Question: which of 11 crystals with the zinc-blende structure reaches an elastic constant C44 of 14.4 GPa, to within 2.0 GPa? Candidates are run one after another with SevenNet-l3i5+D3(BJ) in SevenNet 0.13.0. Here is the volume per atom for each candidate, taken from earlier calculations.

\begin{tabular}{lr}
\hline
candidate & volume per atom (Å³) \\
\hline
HgSe & 29.66 \\
InN & 15.86 \\
MgSe & 25.91 \\
BAs & 13.59 \\
CdSe & 28.73 \\
AlAs & 22.78 \\
GaN & 11.53 \\
InAs & 28.62 \\
BeSe & 16.76 \\
GaAs & 22.94 \\
ZnSe & 22.73 \\
\hline
\end{tabular}

Earlier results for crystals with the zinc-blende structure show that those with a larger volume per atom mostly have a lower elastic constant C44. This helps decide which candidate to try next.

We start with ZnSe, which gives 31.6 GPa. Too high. We move to a larger volume per atom and try MgSe (25.91 Å³), which gives 22.8 GPa. A straight line through the last two results puts the target at a volume per atom of about 28.95 Å³. Of the crystals left, CdSe comes nearest (28.73 Å³) and gives 18.1 GPa. The result is above the target, so the next candidate should have a larger volume per atom. HgSe, with 29.66 Å³, comes out at 15.6 GPa. This is the crystal the search was after, found after four runs.